# Screening crystals that contain nickel by transverse speed of sound

Aim: among 13 crystals that contain nickel, find one with a transverse speed of sound of 2.822 km/s, within 0.060 km/s. Candidates are calculated one by one with r2SCAN in VASP 6.6.1.

Each candidate's mean atomic mass is known beforehand. The values are as follows.

```json
[
  {"candidate": "NiTe2", "structure": "Pa-3", "mean atomic mass (u)": 104.6},
  {"candidate": "VNiSi", "structure": "half-Heusler", "mean atomic mass (u)": 45.9},
  {"candidate": "InNiSb", "structure": "half-Heusler", "mean atomic mass (u)": 98.4},
  {"candidate": "ScNi", "structure": "CsCl type", "mean atomic mass (u)": 51.8},
  {"candidate": "Al2InNi3", "structure": "P-3m1", "mean atomic mass (u)": 57.5},
  {"candidate": "CoNi3", "structure": "Cu3Au type", "mean atomic mass (u)": 58.8},
  {"candidate": "Ni4W", "structure": "I4/m", "mean atomic mass (u)": 83.7},
  {"candidate": "NiAu2Sn", "structure": "P4/mmm", "mean atomic mass (u)": 142.8},
  {"candidate": "FeNi2Sb", "structure": "Heusler", "mean atomic mass (u)": 73.7},
  {"candidate": "AlNi", "structure": "C2/m", "mean atomic mass (u)": 42.8},
  {"candidate": "CoNi", "structure": "P4/mmm", "mean atomic mass (u)": 58.8},
  {"candidate": "AlNi3", "structure": "Cu3Au type", "mean atomic mass (u)": 50.8},
  {"candidate": "MnNi6Sn", "structure": "Fm-3m", "mean atomic mass (u)": 65.7}
]
```

Earlier results suggest a rule for crystals that contain nickel. Those with a higher mean atomic mass mostly show a lower transverse speed of sound, and the next candidate is picked accordingly.

The first candidate is FeNi2Sb, with a transverse speed of sound of 2.083 km/s. Too low. The next candidate should have a lower mean atomic mass, so VNiSi (45.9 u) is tried. It gives 3.364 km/s. Joining the last two points with a straight line gives a mean atomic mass near 57.7 u. Al2InNi3, with 57.5 u, is nearest among the rest and gives 2.919 km/s. Too high. The next candidate should have a higher mean atomic mass, so CoNi3 (58.8 u) is tried. It gives 2.792 km/s. The crystal matches the target of 2.822 km/s, so no further crystals need checking.